## Finding the share of Se replaced by S that gives ZrHf2Se6 (single layer) a target lattice parameter a

The target is a lattice parameter a of 3.70 Å for ZrHf2Se6 (single layer), within 0.01 Å. We calculate with PET-OMAD-S in UPET to locate the share of Se replaced by S that gives it. Runs are available at 0, 33.3, 66.7, 83.3 and 100 % and at no other setting.

At 33.3 %, the first calculation yields 3.67 Å. Too low so far. Lacking a direction from a single run, we calculate at 0 % and obtain 3.71 Å.

The result lies within the tolerance, which ends the search after two runs. Interpolation between the calculated points gives about 8.3 % for exactly 3.70 Å.